### A search among crystals of 5 elements for a given minimum direct gap

The question is which of the 15 crystals of 5 elements reaches a minimum direct gap of 3.448 eV within 0.100 eV. Each candidate gets its own calculation with PBE in SIESTA. The geometries come from an earlier relaxation with PBEsol. Known beforehand is the mean atomic mass of every candidate:

| candidate | mean atomic mass (u) |
|---|---|
| HfTiSiGeO8 (Imm2) | 37.9 |
| Ba3SrZr2Pb2O12 (I4mm) | 64.4 |
| CsKAgSbCl6 (P4/nmm) | 61.4 |
| MgZnCd4Te4Se2 (P3m1) | 100.6 |
| AlGaIn2As3P (Cm) | 72.8 |
| RbLiTaNbO6 (R3m) | 46.2 |
| LiTaNbAgO6 (R3) | 48.5 |
| ZnCdGeSnO6 (R3) | 46.5 |
| YAl2Ga2InP6 (Cm) | 48.6 |
| LaY3Si6N8O6 (Cm) | 32.6 |
| ZrHfSiGeO8 (Imm2) | 41.5 |
| MgCdCu4Si2Se8 (Pm) | 67.4 |
| BaSrZrHfO6 (F-43m) | 59.1 |
| ZnCd4HgTe4Se2 (P3m1) | 115.3 |
| SrLi2TaNbO7 (I4mm) | 40.6 |

The candidates are crystals of 5 elements. In earlier results for such crystals, a higher mean atomic mass mostly went with a smaller minimum direct gap. This rule guides the search.

First comes Ba3SrZr2Pb2O12, with a minimum direct gap of 0.542 eV. The result lies below the target. Next is LaY3Si6N8O6, with a lower mean atomic mass of 32.6 u. It gives 3.432 eV. This is the crystal sought. The search took two runs.